Matching a wanted mean nearest-neighbour distance within crystals of space group Cm

This search looks for a crystal with a mean nearest-neighbour distance of 1.904 Å, within 0.040 Å, among 11 crystals of space group Cm. Each candidate in turn gets an r2SCAN calculation in the unnamed plane-wave code. The table below lists the known mean atomic mass for every candidate.

| candidate | mean atomic mass (u) |
|---|---|
| Al6As5P | 47.29 |
| ZrTi3O8 | 30.23 |
| ZrSiGeN4 | 35.42 |
| Zr3HfSi8 | 56.40 |
| Co3Ni3Sn4Te2S2 | 81.93 |
| Sc2Nb2AgAu | 96.76 |
| Ga5BP6 | 45.44 |
| Ta3Nb3C2N4 | 75.13 |
| Cd2PbTe2Se | 127.70 |
| TiSiC2 | 24.99 |
| Al5InP6 | 36.30 |

Among crystals of space group Cm, a higher mean atomic mass mostly goes with a larger mean nearest-neighbour distance, according to earlier results. The search uses this to choose among the candidates.

1. First, we calculate Ta3Nb3C2N4 and obtain 2.196 Å.
2. This is too high, so the next candidate has a lower mean atomic mass: Al6As5P, at 47.29 u. It gives 2.423 Å.
3. With Al6As5P, the result moves the wrong way despite the rule of thumb. Other factors besides the mean atomic mass matter, and the search goes on. Since the value is too high, the next choice is TiSiC2, with a lower mean atomic mass of 24.99 u. The calculation returns 1.922 Å.

The search therefore ends with this crystal as the one sought.